# CdO (zinc blende): setting the Poisson's ratio by changing the share of Cd replaced by Zn

The target is a Poisson's ratio of 0.3819 for CdO (zinc blende), with a tolerance of 0.0020. The share of Cd replaced by Zn is varied, and each setting is calculated with PBE in Quantum ESPRESSO. Only the values 0, 25, 50, 75 and 100 % can be sampled in the calculations.

The search begins at 25 %, which gives 0.3985. The result is above the target. A single run cannot show the direction, so the next run is at 50 %. It gives 0.3887. A linear estimate from the last two runs puts the target near 67 %. The closest setting is 75 %. It gives 0.3770. None of the available settings fits. The target of 0.3819 lies between the results of the neighbouring settings 50 % and 75 %. Neither is close enough. The best is 75 %, which gives 0.3770. By a straight line, the target would be reached at about 65 %.

The runs are collected in the table that follows, in the order they were carried out.

| share replaced (%) | Poisson's ratio |
|---|---|
| 25 | 0.3985 |
| 50 | 0.3887 |
| 75 | 0.3770 |